Biaxial strain in the (0001) plane as a control on the strain normal to the plane of CuSe (P6_3/mmc)

For CuSe (P6_3/mmc), we search for the biaxial strain in the (0001) plane that yields a strain normal to the plane of -0.653 % within 0.070 %, running PET-OMat-S calculations in UPET 0.3.1. We restrict the runs to -1.6, -0.8, +0.8 and +1.6 %, and no intermediate settings are computed.

We begin at -0.8 % and obtain 0.341 %. The search now has a value that is too high. Because a crystal that is stretched in a plane usually gets thinner across it, it turns to +1.6 %, and this run produces -0.660 %. This meets the target of -0.653 % within the tolerance, so no further runs are needed.